## Searching among indium-doped crystals that contain nitrogen for a chosen change in volume per atom

Here we search 10 indium-doped crystals that contain nitrogen for a change in volume per atom of 2.78 %, allowing 0.20 %. The calculations use PBE in VASP and treat one candidate at a time. Earlier calculations provide the distance to the site's neighbours of every candidate, which we collect here.

| candidate | crystal structure | defect | mean distance to neighbours (Å) |
|---|---|---|---|
| Ti2AlN | P6_3/mmc | In-doped, cell of 32 atoms | 2.95 |
| Si2GeN4 | Imma | In-doped, cell of 28 atoms | 2.14 |
| ScTi3N4 | Pm-3m | In-doped, cell of 32 atoms | 2.25 |
| GaAl3N4 | Pmc2_1 | In-doped, cell of 32 atoms | 2.11 |
| Ge2SiN4 | I-42d | In-doped, cell of 28 atoms | 2.09 |
| Si2GeSn3N8 | C2 | In-doped, cell of 28 atoms | 2.12 |
| Sr3CrN3 | P6_3/m | In-doped, cell of 28 atoms | 2.18 |
| LiSi2N3 | Cmc2_1 | In-doped, cell of 36 atoms | 2.08 |
| Zr2AlN | P6_3/mmc | In-doped, cell of 32 atoms | 3.15 |
| Si2PbN4 | I-42d | In-doped, cell of 28 atoms | 2.12 |

The choice is guided by what earlier results show for indium-doped crystals that contain nitrogen. Within this group, a larger distance to the site's neighbours mostly comes with a smaller change in volume per atom.

For In-doped LiSi2N3, the first crystal we calculate, the change in volume per atom is 4.01 %. Since the value is too high, the next candidate should have a larger distance to the site's neighbours. We take In-doped ScTi3N4, with 2.25 Å, which gives 2.38 %. The last two results give a linear estimate. The target should lie at a distance to the site's neighbours of about 2.21 Å. Among those left, In-doped Sr3CrN3 is closest at 2.18 Å. It yields 1.74 %. With In-doped Sr3CrN3, the value moved away from the target rather than towards it. The distance to the site's neighbours alone does not settle the question, so the search continues. We are below the target, and a crystal with a smaller distance to the site's neighbours comes next: In-doped GaAl3N4, at 2.11 Å. Its result is 2.77 %. That matches the target of 2.78 %, so this is the crystal we wanted, and the search is complete after four runs.